This section searches 13 bismuth-doped crystals for a change in volume per atom of 4.061 % within 0.200 %, calculating one candidate after another with r2SCAN in the unnamed plane-wave code. Values of distance to the site's neighbours for the candidates, from earlier calculations:

| candidate | crystal structure | defect | mean distance to neighbours (Å) |
|---|---|---|---|
| CdCuAgSiSe4 | I-4 | Bi-doped, cell of 32 atoms | 2.8537 |
| Pb3SeS2 | I4/mmm | Bi-doped, cell of 30 atoms | 3.1248 |
| Mg4TeS3 | Pm | Bi-doped, cell of 32 atoms | 2.8394 |
| Si2GeO6 | C2 | Bi-doped, cell of 36 atoms | 2.1009 |
| Cu2ZnSnSe4 | I-42m | Bi-doped, cell of 40 atoms | 2.8238 |
| GeSn2Te4 | P-1 | Bi-doped, cell of 35 atoms | 3.1380 |
| GeTe | R3m | Bi-doped, cell of 54 atoms | 3.0267 |
| Zn3Ag3Sn2 | Pmm2 | Bi-doped, cell of 32 atoms | 3.1565 |
| BeAg2SnSe4 | I-4 | Bi-doped, cell of 32 atoms | 2.5256 |
| Ti2AlN | P6_3/mmc | Bi-doped, cell of 32 atoms | 2.6978 |
| SiGe4 | I-4m2 | Bi-doped, cell of 30 atoms | 2.7223 |
| MgO2 | Pa-3 | Bi-doped, cell of 48 atoms | 2.3445 |
| La3SnO3 | C2/m | Bi-doped, cell of 28 atoms | 3.8640 |

In earlier results for bismuth-doped crystals, the change in volume per atom mostly falls as the distance to the site's neighbours rises: a larger distance to the site's neighbours goes with a smaller change in volume per atom. The candidates are chosen accordingly.

Run 1: Bi-doped Pb3SeS2, 1.100 %.

The result falls short of the target. The next candidate has a smaller distance to the site's neighbours: Bi-doped BeAg2SnSe4 (2.5256 Å), giving 1.801 %.

Too low. Next: Bi-doped Si2GeO6, with a smaller distance to the site's neighbours (2.1009 Å). Result: 6.859 %.

From a straight line through the two latest results, the distance to the site's neighbours sought is about 2.3358 Å, so Bi-doped MgO2, whose distance to the site's neighbours of 2.3445 Å is nearest among those remaining, is calculated next. It gives 3.948 %.

This is the crystal sought. The search is complete after four runs.